This section follows a search through 16 crystals that contain tungsten for a Fermi velocity of 7.431 ×10⁵ m/s, with a tolerance of 0.200 ×10⁵ m/s, where each candidate was calculated in turn with revPBE in GPAW.

The candidates are listed below together with their mean atomic mass, known in advance.

```
candidate	structure	mean atomic mass (u)
WC	NiAs type	97.9
Al2W	antifluorite	79.3
TiW2	I4/mmm	138.5
WSiGe	I4mm	94.9
VW	Cmmm	117.4
W2SiGe	P-6m2	117.1
HfWC	P3m1	124.8
W2SiB	P-6m2	101.6
NbW2	P-3m1	153.5
TaW3	Fm-3m	183.1
WSiC	I4mm	74.6
TaW2	I4/mmm	182.9
ZrWC2	P-6m2	74.8
VWC2	Pmm2	64.7
TiWC	P3m1	81.2
W2Mo	I4/mmm	154.5
```

Since earlier results for crystals that contain tungsten mostly pair a higher mean atomic mass with a higher Fermi velocity, candidates were chosen with this in mind. For W2SiB, the first candidate, the calculated Fermi velocity is 3.606 ×10⁵ m/s. Since the result lies below the target, the next candidate has a higher mean atomic mass. It is TaW2, at 182.9 u, and it gives 7.349 ×10⁵ m/s. This is the crystal the search was looking for, so no further candidates were examined.